Target: mean nearest-neighbour distance of Al2SbP (R3m) equal to 2.4881 Å ± 0.0010 Å, varying the biaxial strain in the (0001) plane. Method: PET-OMat-S, run in UPET 0.3.1. Calculations are available only at the following settings: -1.2, 0, +1.2 and +2.4 %.

The search begins at +1.2 %, where the value obtained is 2.4769 Å.

It is known that stretching a crystal usually moves its atoms apart. With the present value too low, the next run uses +2.4 % and gives 2.4876 Å.

The tolerance is met, and no further runs are needed. The search took two runs.